Using LDA in SIESTA, the formation energy is calculated for one candidate after another, in order to find which of 9 crystals that contain niobium reaches -3.01 eV/atom within 0.10 eV/atom.

The mean nearest-neighbour distance of each candidate is known from earlier calculations and is listed below.

```
candidate        mean nearest-neighbour distance (Å)
NbS2 (P6_3/mmc)                                2.452
NaNb2CuO6 (R3)                                 1.961
HfNbSi (P3m1)                                  2.544
Nb6AlAs (Pm-3)                                 2.619
KNbO3 (R3m)                                    2.088
NbWSeS3 (P3m1)                                 2.445
TaNbN2 (P-6)                                   2.074
NbBiI (P3m1)                                   2.852
LiNbO3 (R-3)                                   1.929
```

Among crystals that contain niobium, a larger mean nearest-neighbour distance has in earlier results mostly gone with a higher formation energy, and the search is guided accordingly.

1. For HfNbSi, the first candidate, the calculation gives -0.18 eV/atom.
2. To lower the result, the search moves to a smaller mean nearest-neighbour distance: LiNbO3, with 1.929 Å, gives -2.95 eV/atom.

This crystal therefore satisfies the condition, and the search ends after two runs.